We looked for a crystal with a maximum gap near the Fermi level of 6.52 eV, give or take 0.20 eV, among 11 point defects in crystals that contain silicon. Candidates were calculated one by one with r2SCAN+D4 in the unnamed code.

Earlier calculations give the distance to the site's neighbours of each candidate, listed below.

| candidate | crystal structure | defect | mean distance to neighbours (Å) |
|---|---|---|---|
| Sr3SiO | Pnma | S-doped, cell of 40 atoms | 2.80 |
| SiSe2 | Ibam | Sb-doped, cell of 48 atoms | 2.62 |
| SiN2 | Pa-3 | Tl-doped, cell of 48 atoms | 2.15 |
| Mg2Si | antifluorite | Sb-doped, cell of 48 atoms | 2.79 |
| ZnAg2SiTe4 | I-4 | Bi-doped, cell of 40 atoms | 2.94 |
| ZnCu2SiSe4 | Pmn2_1 | 25% Cd | 2.63 |
| InCuSiSe4 | I-4 | Ga-doped, cell of 35 atoms | 2.41 |
| SiC | R3m | S-doped, cell of 70 atoms | 2.20 |
| SiO2 | P4_12_12 | C-doped, cell of 48 atoms | 1.39 |
| MgSiP2 | I-42d | Ga-doped, cell of 64 atoms | 2.34 |
| BaSi2 | Pnma | 3.12% Cl | 3.13 |

The choice is guided by earlier results for point defects in crystals that contain silicon, where the maximum gap near the Fermi level is mostly smaller when the distance to the site's neighbours is larger. The first candidate is S-doped SiC, with a maximum gap near the Fermi level of 2.33 eV. That is too low, so next comes a crystal with a smaller distance to the site's neighbours: C-doped SiO2, at 1.39 Å. It gives 6.39 eV. So this is the crystal we were looking for.